### Finding the biaxial strain in the (100) plane that gives KLiHI (P4mm) a desired density

For KLiHI (P4mm), we searched for the biaxial strain in the (100) plane that brings the density to 2.690 g/cm³, allowing a deviation of 0.010 g/cm³, using PET-MAD-S 1.6 as implemented in UPET 0.3.1. Runs are available at -1.5, 0, +1.5 and +3 % and at no other settings.

Our first calculation was done at 0 %. It yields 2.618 g/cm³. The value so far is too low. Since stretching a crystal usually lowers its density, the next run moved to -1.5 %, which gave 2.688 g/cm³. This is close enough to 2.690 g/cm³ to satisfy the tolerance, and the search stops at this point.